Target: a density of 6.17 g/cm³ for Y2ScInN4 (C2/m), within 0.01 g/cm³. Setting: strain along [001] under uniaxial stress. Method: PBEsol in the unnamed plane-wave code. Calculations are available only at -2.4, -1.2, 0, +1.2 and +2.4 %.

We start at 0 %. This gives 6.25 g/cm³.

Because stretching a crystal usually lowers its density, a result that is too high points to +1.2 %. That setting gives 6.21 g/cm³.

The last two runs suggest, by a straight line, about +2.4 %. The closest setting we can use is +2.4 %. It yields 6.17 g/cm³.

It matches the target of 6.17 g/cm³ within the tolerance. No further runs are needed.